Among 11 films with (11-20) faces that contain phosphorus, a crystal with a density of states near the Fermi level of 0.35 states/eV per atom, within 0.02 states/eV per atom, was sought. Candidates were calculated one after another using PBEsol in VASP 6.6.1. Earlier calculations had already given mean nearest-neighbour distance for every candidate. These values are listed below.

| candidate | crystal structure | film | mean nearest-neighbour distance (Å) |
|---|---|---|---|
| InBP2(11-20) | P3m1 | 5.4 Å | 2.0829 |
| LuYPCl(11-20) | R3m | 5.9 Å | 2.6585 |
| CaMn2P2(11-20) | P-3m1 | 5.6 Å | 2.3380 |
| TlAuP2(11-20) | R3m | 4.0 Å | 2.3643 |
| Lu2BiP(11-20) | R-3m | 6.0 Å | 2.7936 |
| In6Sb4As5P5(11-20) | – | 10 Å, Sb at the surface | 2.6688 |
| CdGeP2(11-20) | R3m | 6.0 Å | 2.3340 |
| GaSbP6(11-20) | R3m | 10.9 Å | 2.2916 |
| AlGaSbP(11-20) | R3m | 6.1 Å | 2.4199 |
| MoP(11-20) | WC type | 11.2 Å | 2.4079 |
| SrZrPI(11-20) | R3m | 6.0 Å | 2.7442 |

For films with (11-20) faces that contain phosphorus, earlier results indicated that density of states near the Fermi level mostly rose with mean nearest-neighbour distance, with a larger mean nearest-neighbour distance giving a higher density of states near the Fermi level. Candidates were chosen accordingly. The first calculation, for Lu2BiP(11-20), gave 0.56 states/eV per atom. The result was above the target, so the next candidate had a smaller mean nearest-neighbour distance. This was LuYPCl(11-20) (2.6585 Å), which gave 0.65 states/eV per atom. Against the rule of thumb, the value for LuYPCl(11-20) lay further from the target, so mean nearest-neighbour distance was not all that counted. More candidates followed. Since the last result exceeded the target, CdGeP2(11-20) was tried next, as its mean nearest-neighbour distance of 2.3340 Å was smaller. It gave 0.35 states/eV per atom. Its result lay close enough to the target of 0.35 states/eV per atom, so this was the crystal that was looked for.